To locate the biaxial strain in the (111) plane that brings the density of Si3N4 (I-43d) to 3.59 g/cm³ (tolerance 0.01 g/cm³), we carried out a series of PET-OMAD-S calculations with UPET. Calculations are available only at the following settings: -2.4, -1.2, 0, +1.2 and +2.4 %.

The first run, at 0 %, gives 3.46 g/cm³. It is known that stretching a crystal usually lowers its density. As the value so far was too low, the search moved to −2.4 %, where the result was 3.59 g/cm³. This agrees with the target of 3.59 g/cm³ within the tolerance, and the search ends after two runs.